## Determination of the biaxial strain in the (001) plane that yields a prescribed mean nearest-neighbour distance in FeCo3Ni3Pt (P4mm)

For FeCo3Ni3Pt (P4mm), the biaxial strain in the (001) plane giving a mean nearest-neighbour distance of 2.497 Å within 0.001 Å is searched for, using PET-OMat-S as implemented in UPET. The settings considered here are restricted to -1.5, -1, -0.5 and 0 %.

The first run, at 0 %, yields 2.506 Å. It is known that stretching a crystal usually moves its atoms apart. With the current value too high, the calculation was therefore repeated at -1 %, which yielded 2.501 Å.

From a straight line through the two most recent results, the target is expected at about -1.80 %. The run is made at -1.5 %, the nearest available setting, and gives 2.494 Å. Between the neighbouring settings -1.5 % and -1 %, the computed values pass the target of 2.497 Å, but neither is within the tolerance. The smallest deviation is found for -1.5 %, at 2.494 Å. Interpolating linearly between the two gives an estimate of about -1.29 % for the target.